Target mean nearest-neighbour distance among crystals of space group P3m1 that contain phosphorus

Among 10 crystals of space group P3m1 that contain phosphorus, we search for one with a mean nearest-neighbour distance of 2.23 Å, within 0.04 Å. Candidates are calculated one at a time with r2SCAN+rVV10 in the unnamed plane-wave code. The candidates, with their known mean atomic mass:

| candidate | mean atomic mass (u) |
|---|---|
| Al2In4As5P | 77 |
| YGaP2 | 55 |
| In3As2P | 88 |
| AlB5PN5 | 15 |
| Al2PN | 25 |
| GaB5PN5 | 19 |
| Al2In4PN5 | 51 |
| B4PN3 | 15 |
| Al2In4Sb5P | 96 |
| ZnSiP2 | 39 |

For crystals of space group P3m1 that contain phosphorus, earlier results show mean atomic masses and mean nearest-neighbour distances rising together in most cases, and the choice of candidates follows this.

We start with Al2In4Sb5P, which gives 2.67 Å.

This is too high, so a crystal with a lower mean atomic mass is next: YGaP2, at 55 u. It gives 2.45 Å.

The result is too high. Next is ZnSiP2, whose mean atomic mass is lower (39 u), giving 2.25 Å.

The result meets the target of 2.23 Å within tolerance, and the search ends with this crystal after three runs.